This section looks for an estimated Vickers hardness of 15.90 GPa among 15 crystals of space group Pmn2_1, with a tolerance of 0.50 GPa. Calculations use PET-OMAD-S in UPET and are done one by one. The table below lists the bulk modulus of each candidate from earlier calculations.

```
candidate   bulk modulus (GPa)
Ga2AsP                   69.79
In2AsP                   58.86
B2PN                    220.44
Al2PN                   117.25
Ge3C                    100.50
Ge7Sn                    58.14
GaAlN2                  189.28
Ge7C                     77.66
Al2AsP                   75.31
GeSn2C                   78.39
AlGa2SbAs2               59.19
In2SbAs                  46.61
Si2Ge3Sn                 65.24
InAlN2                  160.44
SiGe7                    69.84
```

In earlier results for crystals of space group Pmn2_1, bulk modulus and estimated Vickers hardness mostly rise together. We pick candidates with this in mind. First candidate: In2SbAs. Result: 3.20 GPa. Too low. Next is InAlN2, whose bulk modulus is higher at 160.44 GPa. The result is 12.49 GPa. A linear estimate from the last two results gives a bulk modulus of about 202.22 GPa. The closest remaining candidate is GaAlN2 (189.28 GPa), which gives 16.12 GPa. This crystal is the one that was looked for.